There are 14 crystals of space group Pmm2 to choose from. We want one with a density of 11.15 g/cm³, give or take 0.50 g/cm³. We calculate one candidate at a time with PBEsol in VASP 6.6.1. We already know the mean atomic mass for all candidates. The table shows these values.

```
candidate,mean atomic mass (u)
InCuSeS,72.35
Cu3SbP,68.67
In2Ni3Cu3Sb2,83.99
Na2ZnGeO4,31.00
NiPtW2,155.36
HfTiV2N4,48.03
HfTi2MoSi4,60.31
Re3Mo,163.65
BaCaTi2O6,36.91
LiBTeS,44.35
YSc3AlInAs6,67.93
Ag3Bi,133.15
In12CuAg2Au,115.88
CoNi2Cu2Rh,67.72
```

I used a trend from earlier results for crystals of space group Pmm2. In these, a higher mean atomic mass mostly comes with a higher density. We start with BaCaTi2O6. The result is 5.01 g/cm³. This is too low. So we pick a crystal with a higher mean atomic mass: In2Ni3Cu3Sb2, with 83.99 u. It gives 8.75 g/cm³. From the last two results, a straight line suggests a mean atomic mass near 114.20 u. We take In12CuAg2Au, whose mean atomic mass is 115.88 u. The result is 8.08 g/cm³. With In12CuAg2Au, we got further from the target. This does not fit the rule of thumb. The mean atomic mass is only part of the story. The search continues. Since the result is too low, we look for a higher mean atomic mass. NiPtW2 has 155.36 u. Its result is 18.26 g/cm³. The last two results give a linear estimate of about 127.79 u for the mean atomic mass. Among those left, Ag3Bi is nearest, at 133.15 u. It gives 11.08 g/cm³. This is within the tolerance of the target. So this is the crystal we were looking for.